Calculations with LDA in VASP 6.6.1 are used to find the biaxial strain in the (111) plane at which the Fermi velocity of Ir (fcc) comes to 8.250 ×10⁵ m/s, within 0.020 ×10⁵ m/s. The available runs cover -0.75, 0, +0.75 and +1.5 % and nothing in between.

Starting from 0 %, the calculation gives 8.159 ×10⁵ m/s. To see which way the value moves after a first result that is too low, we add a run at +0.75 % and obtain 8.020 ×10⁵ m/s. Treating the change between the last two runs as linear, we expect the target near -0.49 %. The run at -0.75 %, the nearest available, gives 8.258 ×10⁵ m/s. This lies close enough to the target to end the search.